The volume per atom of K2CaC2O6 (R-3m) as a function of biaxial strain in the (0001) plane

The aim is the biaxial strain in the (0001) plane that brings the volume per atom of K2CaC2O6 (R-3m) to 13.876 Å³ within 0.030 Å³. The calculations use r2SCAN in VASP 6.6.1. Calculations are available only at -3, -1.5, 0, +1.5 and +3 %.

A first run at +3 % returns 14.070 Å³. It is known that stretching a crystal usually gives it more volume. As the result was too high, the search moved to 0 % and obtained 13.729 Å³.

A straight line through the last two runs reaches the target at about +1.3 %. The nearest available setting, +1.5 %, gives 13.888 Å³. This value falls within the tolerance, and no further runs are needed.